**Screening films that contain antimony for a target maximum atomic spin moment**

Calculations with PBE in VASP 6.6.1, one candidate at a time, look for a maximum atomic spin moment of 2.30 μB within 0.08 μB among 13 films that contain antimony.

Each candidate's density of states near the Fermi level is already known from earlier calculations:

```
candidate,crystal structure,film,DOS within 0.2 eV of the Fermi level (states/eV per atom)
TaCoSb(110),half-Heusler,4.2 Å,0.655
MnPtSb(110),–,"11 Å, Mn at the surface",0.411
Cr2SbAs(11-20),P-6m2,7.6 Å,0.633
MnCrAlSb(001),P2_1,9.9 Å,0.781
FeSbO4(110),I4_1md,4.7 Å,0.213
Mn4Al2BiSb(100),–,"10 Å, Bi at the surface",0.749
Mn3SbP2(001),–,"9 Å, Sb at the surface",0.689
Mn3Cu2Pt5Sb5(110),–,"11 Å, Cu at the surface",0.442
PrSbTe(100),P4/nmm,4.4 Å,1.765
FeSb2(001),Pnnm,8.3 Å,0.934
Fe3Sn2Sb4(010),–,"10 Å, Sn at the surface",0.918
FeSb(11-20),NiAs type,8.0 Å,1.283
MnSb3P(110),–,"8 Å, P at the surface",0.488
```

Among films that contain antimony, those with a higher density of states near the Fermi level have mostly had a smaller maximum atomic spin moment in earlier results, which guides the search.

1. Mn3Cu2Pt5Sb5(110) first. Its maximum atomic spin moment comes out as 3.94 μB.
2. The result is too high, which points to a higher density of states near the Fermi level. The next candidate is therefore FeSb2(001), with a density of states near the Fermi level of 0.934 states/eV per atom, and it gives 2.32 μB.

Close enough to 2.30 μB, so this is the crystal sought.